Among 15 crystals of space group P3m1, one with a volume per atom of 62.94 Å³ within 1.00 Å³ is sought. PBE calculations in GPAW, one candidate at a time. Candidates and their known mean atomic mass:

| candidate | mean atomic mass (u) |
|---|---|
| ZnSiBi2 | 128 |
| Ga2InAs3 | 80 |
| Li18Si3Pb5 | 48 |
| SiSn2C | 69 |
| Ge11C | 68 |
| MgZn5S6 | 45 |
| GaBSbP3 | 49 |
| TiAl2Ag | 52 |
| NaBiTe2 | 122 |
| Ta2Mo2CN3 | 76 |
| CrRuN2 | 45 |
| GaCuSeS | 61 |
| Rb5Hg3 | 129 |
| Ti2CN | 30 |
| AlIn2AsP2 | 66 |

Among crystals of space group P3m1, those with a higher mean atomic mass have mostly had a larger volume per atom in earlier results, which guides the search.

Starting with Ta2Mo2CN3: volume per atom 10.66 Å³. Since the result falls short, the next pick has a higher mean atomic mass: Rb5Hg3 at 129 u, yielding 63.22 Å³. Close enough to 62.94 Å³, so this is the crystal sought.